Goal: among 8 crystals that contain nickel, one with a maximum atomic spin moment of 3.7 μB, within 0.1 μB. I run PBE in FLEUR MaX-R8.1 on the candidates one after the other. All geometries come from an earlier relaxation with PBEsol.

The density of states near the Fermi level for every candidate is known from previous runs. Here they are:

| candidate | structure | DOS within 0.2 eV of the Fermi level (states/eV per atom) |
|---|---|---|
| MnCoNiPd | Pmm2 | 0.79 |
| Ni3Ir | Pmm2 | 1.71 |
| FeCoNiPd | Pmmm | 0.67 |
| Ni2Pd | Immm | 1.57 |
| MnInNiAu | F-43m | 0.57 |
| La2CrNiO6 | R-3 | 0.58 |
| FeCo2Ni | P-6m2 | 1.11 |
| Ni2PdPt | C2/m | 1.44 |

Among crystals that contain nickel, a higher density of states near the Fermi level has mostly gone with a smaller maximum atomic spin moment in earlier results, so I let that guide the choice. For FeCoNiPd, the first candidate, the result is 2.9 μB. Too low. I moved to MnInNiAu, whose density of states near the Fermi level is lower (0.57 states/eV per atom), and got 3.7 μB. That matches 3.7 μB within tolerance, so I have my crystal.